**Selection by mean nearest-neighbour distance within a set of crystals of space group P1**

Using PBE in SIESTA 5.4.2, we calculated the mean nearest-neighbour distance for one candidate at a time in order to find which of 11 crystals of space group P1 reaches 2.199 Å within 0.020 Å.

For each candidate the mean atomic mass is already available, and the values are listed below.

```
candidate       mean atomic mass (u)
AlGaIn2Se4S2                    70.6
Cs4Ga3BSe12                     85.0
AlIn5SbAs3PN                    82.7
BaSr3In4O10                     56.6
Mg4Zr2SiSnN8                    33.7
Zn3CdHg2S6                      75.2
AlIn5SbAs3N2                    81.3
NaCa2LiSi2H2O8                  18.5
MgSi2Ge2Sn3N8                   43.4
Zn3Cd2HgS6                      67.8
MgSiGeSnN4                      37.5
```

In previous work on crystals of space group P1, crystals with a higher mean atomic mass were found for the most part to have a larger mean nearest-neighbour distance. This observation informed the order in which candidates were examined. The search started with AlGaIn2Se4S2, yielding 2.530 Å. To lower the value, a candidate with a lower mean atomic mass was selected. MgSi2Ge2Sn3N8, with 43.4 u, gave 1.916 Å. Joining the last two results by a straight line gives a mean atomic mass of approximately 55.9 u for the target. The candidate nearest to this, BaSr3In4O10 (56.6 u), returned 2.212 Å. As the value lies within the tolerance, this is the crystal sought, found after three runs.